Which biaxial strain in the (0001) plane gives YScAlN3 (P3m1) a density of 4.91 g/cm³ within 0.01 g/cm³? Calculations with PBEsol in VASP answer this. Calculations are available only at 0, +0.5, +1 and +1.5 %.

Starting from 0 % gives 4.99 g/cm³. Because stretching a crystal usually lowers its density, a value that is too high points to +1 % as the next setting. That run gives 4.92 g/cm³. With 4.92 g/cm³ at +1 %, the target of 4.91 g/cm³ is reached in two runs.